Selecting by density among crystals of space group Cm

The task is to identify, from 10 crystals of space group Cm, a crystal whose density equals 3.4 g/cm³ within 0.1 g/cm³. I proceed candidate by candidate, calculating the density with GFN1-xTB in tblite.

I list here the mean atomic mass of the candidates, a quantity already available for all of them.

```
candidate     mean atomic mass (u)
GaB3As2N2                       35
Ga4SbAs3                        78
Al3Ga2InAsP5                    47
Al2Ga2AsP3                      45
InB4P5                          31
Ga3As2P                         65
In4SbP3                         84
Si3Ge5Sn2                       68
SiC3                            16
Ti5WC3                          51
```

My choice is guided by earlier results for crystals of space group Cm, in which those with a higher mean atomic mass mostly also show a higher density.

I began with Ga4SbAs3, for which the density comes out as 5.1 g/cm³. This is too high, so I turned to a crystal with a lower mean atomic mass: Al2Ga2AsP3, whose mean atomic mass is 45 u. It gives 3.4 g/cm³. With this, I have found the crystal sought. The search took two runs.